The search covers 10 crystals that contain bismuth. Its aim is a minimum direct gap of 0.442 eV, within 0.070 eV. Each step is one calculation with PBE+D3(BJ) in VASP. Each candidate has a mean nearest-neighbour distance from earlier calculations. These values are collected in the table.

\begin{tabular}{lr}
\hline
candidate & mean nearest-neighbour distance (Å) \\
\hline
Li2Bi2SO3 (Imm2) & 2.25 \\
Bi2S3 (C2/m) & 2.68 \\
Cd3Bi2S2Cl8 (C2/m) & 2.62 \\
BiSeS (C2/m) & 2.55 \\
PbBi6Te10 (R-3m) & 3.12 \\
Mg3Bi2S2Cl8 (C2/m) & 2.59 \\
BiSbS3 (R3m) & 2.73 \\
Bi2O3 (Pccn) & 2.14 \\
Bi2Te2ICl (P3m1) & 3.05 \\
Bi2Sb2Te3S3 (R3m) & 2.86 \\
\hline
\end{tabular}

Among crystals that contain bismuth, a larger mean nearest-neighbour distance mostly goes with a smaller minimum direct gap. This rule comes from earlier results. It is used to pick the next candidate. The first candidate is Bi2S3. Its minimum direct gap comes out as 1.182 eV. The value is too high. The search moves to a larger mean nearest-neighbour distance. For Bi2Sb2Te3S3, with 2.86 Å, the result is 0.420 eV. This crystal is the one that was looked for.